The strain along [010] under uniaxial stress is varied until the uniaxial stress of Sc6AlInN8 (P2/m), calculated with PBE in VASP, lies within 0.300 GPa of −3.473 GPa. The choice is limited to -1, -0.5, +0.5 and +1 %, since runs are possible only there.

Starting at +1 %, the value is 3.386 GPa. +0.5 % comes next and gives 1.722 GPa. It was chosen because the value so far is too high and more stretching needs more tensile stress. A straight line through the last two runs reaches the target at about −1.06 %. The nearest available setting, −1 %, gives −3.613 GPa. The result is within the tolerance, and no further run is needed.